# Search for a specified formation energy among crystals of four elements

Among 11 crystals of four elements, a crystal with a formation energy of -2.63 eV/atom within 0.09 eV/atom is sought. The formation energy is obtained for one candidate after another from SevenNet-l3i5 calculations in SevenNet 0.13.0.

Values of the mean nearest-neighbour distance from earlier calculations are available for all candidates and are tabulated below.

```
candidate   structure  mean nearest-neighbour distance (Å)
Y4AlInN6         Pmmm                                 2.32
Y2AlFe2Sb        Amm2                                 2.67
Lu2ZrS2N2       P-6m2                                 2.42
La2BeAs2Te      P-6m2                                 2.59
Ti2NbMo3N6       P3m1                                 2.12
Cr4AlCuS8       F-43m                                 2.32
TiAl2GaO6          R3                                 1.92
CaZn2SnO4        C2/m                                 2.19
RbLaTi2O6      P4/mmm                                 2.13
LaScNb2O8          C2                                 1.98
SrBiClO2         Cmcm                                 2.50
```

Among crystals of four elements, a larger mean nearest-neighbour distance has in earlier results mostly gone with a higher formation energy. The choice of candidates is guided accordingly.

For Y4AlInN6, the first candidate, the calculated formation energy is -1.18 eV/atom.

To lower the result, the next crystal has a smaller mean nearest-neighbour distance: TiAl2GaO6, at 1.92 Å. Its calculation gives -2.61 eV/atom.

This is the crystal that was sought, and the search ends.